This section seeks, among 11 crystals that contain sodium, one whose mean nearest-neighbour distance is 3.236 Å within 0.040 Å. Each candidate is calculated in turn with PBE in SIESTA 5.4.2. The following table gives the known mean atomic mass of every candidate.

```
candidate     structure  mean atomic mass (u)
Na6ZnGa2           R-3m                 38.09
NaGeN            P6_3mc                 36.54
NaVS2              R-3m                 34.51
Na2SnPbI6          P4/m                113.33
Na3LiC4            Pmm2                 15.49
Na6ZnSn2           C2/m                 48.97
Na3GaO3            C2/m                 26.67
NaLiNb2O6            R3                 31.17
NaZn2TlF6          Pmm2                 47.21
Rb3NaO12          I-42m                 29.46
NaCuO      half-Heusler                 34.18
```

Earlier results for crystals that contain sodium show that those with a higher mean atomic mass mostly have a larger mean nearest-neighbour distance. This guides the choice among the candidates.

1. The first candidate is Na6ZnSn2, with a mean nearest-neighbour distance of 3.016 Å.
2. Too low a result points to a higher mean atomic mass, and Na2SnPbI6, at 113.33 u, is calculated next, yielding 3.248 Å.

With this result inside the tolerance, the search among crystals ends after two runs.